**Shear modulus of CoSi2 (fluorite) as a function of share of Co replaced by Ni**

For CoSi2 (fluorite), the share of Co replaced by Ni is varied until the shear modulus is within 0.8 GPa of 81.7 GPa. All runs use PET-OMAD-S in UPET. The permitted settings are 0, 25, 50, 75 and 100 %. No other values can be requested.

At 75 %, the first calculation yields 70.3 GPa. Too low. To find the direction, the next run is made at 50 %, giving 79.2 GPa. The change was in the right direction but short of the target. At 25 %, the result is 81.9 GPa. That lies within the tolerance, so no further runs are made. The interpolated setting for exactly 81.7 GPa is about 26.9 %.